This search covered 11 crystals of three elements and sought an effective electron mass of 0.70 mₑ, within 0.02 mₑ. Each candidate was calculated individually with r2SCAN using VASP. All calculations used structures previously relaxed with PBEsol.

Earlier calculations had provided the band gap for every candidate, as summarised in the following table.

\begin{tabular}{lrr}
\hline
candidate & structure & band gap (eV) \\
\hline
MgZn4O5 & R3m & 1.440 \\
Ca3PbSe4 & Pm-3m & 1.295 \\
SiSn3O8 & C2/m & 2.046 \\
Si3CO8 & Cmmm & 2.505 \\
Cs2HgCl4 & P2\_1 & 3.409 \\
GaB3P4 & P-43m & 0.562 \\
TiSiC2 & P6\_3mc & 1.441 \\
InB2N3 & P3m1 & 0.712 \\
Si3Ge3N8 & R-3m & 3.179 \\
NaLiS2 & C2/m & 1.716 \\
Si5PbN8 & Pm & 1.957 \\
\hline
\end{tabular}

Among crystals of three elements, a larger band gap had mostly gone with a larger effective electron mass in earlier results, and this was used to select the next candidate.

1. The first candidate was TiSiC2, with a calculated effective electron mass of 0.66 mₑ.
2. This result was too low, so a crystal with a larger band gap was taken next: NaLiS2, with 1.716 eV, gave 0.54 mₑ.
3. The value for NaLiS2 did not follow the rule of thumb and lay further from the target. The band gap alone thus did not decide the outcome, and the search proceeded. As the result was too low, Si3CO8 followed, with a larger band gap of 2.505 eV. It gave 0.55 mₑ.
4. To raise the result, we selected Si3Ge3N8, whose band gap of 3.179 eV was larger, and obtained 0.37 mₑ.
5. Against the expected tendency, Si3Ge3N8 gave a value further from the target. The band gap was therefore not the only factor, and the search went on. To raise the result, we selected Cs2HgCl4, whose band gap of 3.409 eV was larger, and obtained 0.70 mₑ.

This crystal was accordingly the one sought, and no further candidates were examined after five runs.